For NbSn3S8 (P-3m1), the pressure is sought at which a lattice parameter a of 7.4475 Å is obtained, with a tolerance of 0.0030 Å. All runs were carried out with rVV10 in Quantum ESPRESSO 7.5. Runs can be carried out at 0, 0.5, 1 and 2 GPa and at no other settings.

Starting at 0 GPa, the calculation yields 7.4601 Å.

The last value was found to be too high. This points to the side of 0.5 GPa, because pressure usually shortens the lattice parameters, and a value of 7.4459 Å was obtained with that setting.

Since the deviation from 7.4475 Å is within the tolerance, this setting was accepted and the search was terminated after two runs.